I looked for a crystal among 13 films that contain silicon whose work function is 4.29 eV, allowing 0.05 eV either way, using PBE in VASP on one candidate at a time. From earlier calculations I already have the mean nearest-neighbour distance for every candidate, listed below.

```
candidate       crystal structure    film  mean nearest-neighbour distance (Å)
NiPtSi2(100)               Pmn2_1   3.5 Å                                2.249
TaSi2(001)                   Fddd  13.0 Å                                2.569
TiTa2Si6(001)                C222   6.6 Å                                2.584
TiPtSi2(100)               Pmn2_1   7.1 Å                                2.427
TiIrSi2(100)               Pmn2_1   3.9 Å                                2.461
TaIrSi2(010)               Pmn2_1  11.2 Å                                2.503
PtSi(001)                    Pnma  14.9 Å                                2.425
AlW2Si3(110)                 P4mm   4.6 Å                                2.561
AlCo2Si2(0001)              P-3m1  13.9 Å                                2.313
HfTiSi3Ge(100)                 C2   4.3 Å                                2.483
ZrSi(010)                    Cmcm  14.9 Å                                2.651
Pd2SiGe(100)               Pmn2_1   7.0 Å                                2.434
PdPtSi(110)          half-Heusler   4.1 Å                                2.423
```

The choice is guided by earlier results for films that contain silicon, where a larger mean nearest-neighbour distance has mostly come with a smaller work function.

The first run, on TiTa2Si6(001), gives 4.14 eV. Too low, so I move to a smaller mean nearest-neighbour distance and pick TaSi2(001) (2.569 Å). The result is 4.30 eV. This is the crystal I was looking for.